Calculations with MACE-MPA-0+D3(BJ), performed in MACE, are used to determine the biaxial strain in the (001) plane at which the density of ErYV2O8 (I-4) equals 5.61 g/cm³ to within 0.01 g/cm³. Calculations are available only at the following settings: -1.5, 0, +1.5 and +3 %.

The search begins at +3 %, where the result is 5.43 g/cm³. The result up to this point is too low. Given that stretching a crystal usually lowers its density, the setting +1.5 % is examined next. It gives 5.52 g/cm³. A straight line through the last two results reaches the target at about 0.0 %. The nearest available setting, 0 %, gives 5.61 g/cm³. The result lies within the tolerance, so the search is concluded.